# Identifying a crystal with a prescribed mean nearest-neighbour distance among crystals of space group I-42d

We searched among 10 crystals of space group I-42d for one with a mean nearest-neighbour distance of 2.8451 Å, within 0.0400 Å, calculating the mean nearest-neighbour distance with r2SCAN in VASP for one candidate at a time. For all candidates, the mean atomic mass is available in advance and is summarized below.

\begin{tabular}{lr}
\hline
candidate & mean atomic mass (u) \\
\hline
MgSiP2 & 29 \\
Mg2SnO4 & 33 \\
CdSnSb2 & 119 \\
B2CS & 16 \\
KGaTe2 & 91 \\
Si2BP & 24 \\
MgSiAs2 & 51 \\
SnS2 & 61 \\
TlCuS2 & 83 \\
MgSiN2 & 20 \\
\hline
\end{tabular}

For crystals of space group I-42d, a higher mean atomic mass has mostly been found alongside a larger mean nearest-neighbour distance in earlier results, which informed the order in which candidates were examined. The initial calculation, for MgSiP2, gives 2.3228 Å. As the value lies below the target, the search continued with TlCuS2, which has a higher mean atomic mass of 83 u and gives 2.3704 Å. The value falls short of the target, and we therefore selected CdSnSb2, whose mean atomic mass of 119 u is higher. Its calculation gives 2.8302 Å. This crystal is therefore the one sought, and the search ended after three runs.